Calculations with PBEsol in VASP are used to determine the biaxial strain in the (001) plane at which NiAg4PdSn2 (Pm) has a density of 10.25 g/cm³, within 0.01 g/cm³. Because the runs were restricted to 0, +1, +2 and +3 %, intermediate settings are not considered here.

A first calculation is made at 0 % and gives 10.39 g/cm³. It is known that stretching a crystal usually lowers its density. With the current value too high, the search therefore continues at +1 %, where the result is 10.33 g/cm³. A linear estimate based on the last two results gives about +2.3 %. At +2 %, the nearest available setting, the value is 10.25 g/cm³. The result is close enough to the target value of 10.25 g/cm³, so the search ends after three runs.